Using PBE in VASP, we will calculate the minimum direct gap of 15 crystals that contain tin one by one until we find one at 3.496 eV, allowing a deviation of 0.100 eV. Here is the volume per atom of every candidate, taken from earlier calculations:

| candidate | volume per atom (Å³) |
|---|---|
| Mg3SnPb2Se6 (C2/m) | 25.146 |
| CsKSnH6O6 (R3) | 12.310 |
| Ge4SnTe5 (I4/mmm) | 28.449 |
| SrLi2SnS4 (I-42m) | 22.757 |
| HfSnO4 (Pnc2) | 12.401 |
| Si5Ge6Sn (P-4m2) | 23.087 |
| SiGeSnSe6 (Cc) | 29.949 |
| BaSnO3 (Imma) | 14.594 |
| ZnSn5Se5S (Pm) | 29.361 |
| Ca2TiSnO6 (R3m) | 12.761 |
| CaTiSnPbO6 (F-43m) | 12.897 |
| Mg2GeSnN4 (Pc) | 13.173 |
| AuSn2AsO6 (Pmm2) | 13.671 |
| BaSn3Pb2O9 (P4/mmm) | 14.264 |
| ZnAg2SnS4 (I-42m) | 23.539 |

Earlier results for crystals that contain tin show that those with a larger volume per atom mostly have a smaller minimum direct gap. We can use this to guide the choice.

The first candidate is AuSn2AsO6, and its minimum direct gap comes out as 0.451 eV. This is too low, so a crystal with a smaller volume per atom is taken next: CsKSnH6O6, with 12.310 Å³. It gives 3.459 eV. That value is close enough to the target of 3.496 eV, and this crystal is the one the search was after. It took two runs.